The question addressed here is which of 13 crystals that contain magnesium has a band gap of 3.157 eV, within 0.200 eV. The band gap is calculated for one candidate at a time with mBJ in VASP. The crystal structures used in these calculations had previously been relaxed with PBE.

The candidates and their known values of the mean atomic mass are presented in the following table.

```
candidate       structure  mean atomic mass (u)
Mg2Zn5O7              R3m                 34.82
MgHfTiPbO6            R3m                 55.39
Mg4SO3              Pm-3m                 22.16
MgSnN2               P3m1                 42.76
Sr2MgB2O6            C2/m                 28.83
MgZnSi2N4            P2/m                 25.24
RbMg2BO3F2            R32                 25.65
Mg2Cd3Te4Se           R3m                 97.52
MgO2                 R-3m                 18.77
La2MgTiO6          P2_1/c                 44.60
MgZn2CdSn2O8           Pm                 45.21
MgSnO3                R-3                 38.20
MgSn2Pb2Te2Se3         Cm                116.82
```

Among crystals that contain magnesium, previous calculations indicate that a higher mean atomic mass generally accompanies a smaller band gap. The search is directed accordingly.

1. The search begins with RbMg2BO3F2, for which the calculation gives 8.343 eV.
2. Since the value exceeds the target, the search turns to a crystal with a higher mean atomic mass, namely Mg2Cd3Te4Se (97.52 u). The result is 1.609 eV.
3. As the result is too low, MgHfTiPbO6 is chosen next, its mean atomic mass of 55.39 u being lower. It produces 3.675 eV.

The search ended without a match. The results obtained and the rule that guided the search indicate that the sought crystal would have a mean atomic mass between 55.39 u and 97.52 u, yet none of the remaining candidates falls within that range. The closest result was that of MgHfTiPbO6, at 3.675 eV.